### Co10NiCu (P3m1): strain normal to the plane against biaxial strain in the (0001) plane

For Co10NiCu (P3m1), the strain normal to the plane depends on the biaxial strain in the (0001) plane. This search finds the biaxial strain in the (0001) plane that gives a strain normal to the plane of 0.9 %, within 0.1 %. The calculations are done with MACE-MPA-0 in MACE 0.3.16. Calculations are restricted to the settings -1.6, -0.8, +0.8 and +1.6 %.

Run one uses -0.8 %. It yields 0.4 %.

The current value is too low. It is known that a crystal that is stretched in a plane usually gets thinner across it. The search therefore moves to -1.6 %, which gives 0.9 %.

The result is close enough to the target. The search finishes after two runs.